Let's find, for HfPbSO2 (Pmm2), the pressure at which the lattice parameter b is 5.10 Å, allowing 0.01 Å either way. The calculations are done with PBEsol in VASP. Here the choice is fixed in advance: a run is possible at 0, 4, 8, 12 and 16 GPa and at no other setting.

We start at 12 GPa and get 4.90 Å.

Here is the reasoning. The value is too low, and pressure usually shortens the lattice parameters. Following that, we pick 4 GPa and get 5.02 Å.

Drawing a straight line through these two points, the target falls at roughly -1.3 GPa. We go to 0 GPa, the closest setting we can use, and get 5.10 Å.

That is within the tolerance, so we stop.